For Au3Sn (P-6m2), the pressure is varied until the density reaches 16.482 g/cm³ within 0.050 g/cm³. All runs use LDA in GPAW. The set of permitted settings is limited to 0, 2.5, 5, 7.5 and 10 GPa.

The search starts at 0 GPa, where the result is 15.909 g/cm³.

It is known that pressure raises the density. As the value so far is too low, 5 GPa is the appropriate next setting. It yields 16.469 g/cm³. With this result inside the tolerance, the workflow finishes after two runs.